Among 9 films that contain antimony, one is sought whose ionisation energy equals 4.4 eV to within 0.1 eV. Calculations with LAK in VASP 6.6.1 are made for a single candidate at a time. Structural relaxation was carried out separately, with r2SCAN, before the present calculations were run.

The candidates and their band gap, as obtained in earlier calculations, are tabulated below.

| candidate | crystal structure | film | band gap (eV) |
|---|---|---|---|
| Al2Ga3InSb6(010) | Cm | 13.1 Å | 0.9 |
| TiCoSb(110) | half-Heusler | 12.5 Å | 0.4 |
| ScNiSb(110) | half-Heusler | 12.8 Å | 0.2 |
| PbSbS2Br(100) | C2/m | 20.5 Å | 1.1 |
| CdSb(010) | Pbca | 12.4 Å | 0.8 |
| AlSb(11-20) | wurtzite | 4.4 Å | 1.8 |
| InSb(110) | zinc blende | 11.5 Å | 0.9 |
| AlGa2Sb2As(010) | Imm2 | 8.6 Å | 1.0 |
| AlIn2Sb3(11-20) | P3m1 | 9.1 Å | 1.1 |

In earlier work on films that contain antimony, those with a larger band gap were mostly found to have a higher ionisation energy. Candidates are picked with this in mind.

1. A first calculation, for AlSb(11-20), returns 5.5 eV.
2. With the value above the target, a candidate with a smaller band gap is needed, and Al2Ga3InSb6(010) (0.9 eV) gives 4.8 eV.
3. A straight line through the two most recent results gives an estimated band gap of 0.4 eV for the target. TiCoSb(110), whose band gap of 0.4 eV is the nearest available, gives 4.4 eV.

That matches the target of 4.4 eV to within tolerance, so this crystal is the one sought, found after three runs.